This search uses PET-MAD-S 1.6 in UPET 0.3.1 to calculate the basal-plane lattice thermal conductivity at 300 K of 12 crystals that contain gallium, one at a time, until one comes to 57.80 W/(m K) within 6.00 W/(m K). Each candidate's mean atomic mass is already available. Here they are.

| candidate | structure | mean atomic mass (u) |
|---|---|---|
| AlGa2P3 | P3m1 | 43.2 |
| Al2GaN3 | I-4m2 | 27.6 |
| GaIn5N6 | P3m1 | 60.7 |
| GaIn5Sb6 | P3m1 | 114.5 |
| GaIn5As6 | P3m1 | 91.1 |
| GaAlN2 | R3m | 31.2 |
| ScAl2GaN4 | P-42m | 28.1 |
| GaCuSe2 | I-42d | 72.8 |
| GaInSbP | P3m1 | 84.3 |
| GaIn5P6 | P3m1 | 69.1 |
| GaIn6As7 | R3m | 91.6 |
| GaAgSe2 | I-42d | 83.9 |

Among crystals that contain gallium, a higher mean atomic mass has mostly gone with a lower basal-plane lattice thermal conductivity at 300 K in earlier results. That is used here to pick candidates.

The first candidate is Al2GaN3, with a basal-plane lattice thermal conductivity at 300 K of 149.92 W/(m K).

The result is above the target. Moving to a higher mean atomic mass, we try GaCuSe2 (72.8 u), which gives 6.13 W/(m K).

Joining the last two results with a straight line suggests a mean atomic mass near 56.6 u. Among those left, GaIn5N6 is nearest with 60.7 u. It comes out at 54.35 W/(m K).

The candidate GaIn5N6 meets the target with 54.35 W/(m K), after three runs.